This search looked among 12 crystals that contain nitrogen for one with a band gap of 1.7 eV, within 0.1 eV, calculating one candidate after another with r2SCAN in the unnamed code. For each candidate the mean nearest-neighbour distance was known from earlier calculations, as listed in the following table.

| candidate | mean nearest-neighbour distance (Å) |
|---|---|
| Zr2Hf2NbN5 (R3m) | 2.2460 |
| YGaIn2N4 (I4/mmm) | 2.1617 |
| NbAgN2 (R-3m) | 2.0932 |
| MgGeN2 (Pna2_1) | 1.9104 |
| Ca2VN3 (C2/c) | 1.9934 |
| Sc3InN4 (Cmmm) | 2.2452 |
| Hf3Pb3N8 (Imm2) | 2.1628 |
| Zr3Hf3C2N2 (Pm) | 2.2677 |
| La3Mo2N3O4 (I-4m2) | 2.1466 |
| Cr3CuN (Pm-3m) | 2.0345 |
| Hf5GeN8 (Pm) | 1.9947 |
| Ti5C2N3 (P-6m2) | 2.1569 |

Among crystals that contain nitrogen, earlier results had shown that the band gap was mostly smaller where the mean nearest-neighbour distance was larger. The candidates were picked with this in mind. La3Mo2N3O4 came first and gave a band gap of 0.0 eV. Since the value fell short of the target, Ca2VN3, with its smaller mean nearest-neighbour distance of 1.9934 Å, was taken next, giving 2.0 eV. A straight line through the last two results put the target at a mean nearest-neighbour distance of about 2.0164 Å. Of the candidates left, Cr3CuN came nearest, at 2.0345 Å, and gave 0.0 eV. Drawing a straight line through the last two results gave a mean nearest-neighbour distance of about 1.9996 Å. Hf5GeN8, at 1.9947 Å, was closest among those left and gave 1.7 eV. This one fell within the tolerance and was taken as the result of the search for 1.7 eV.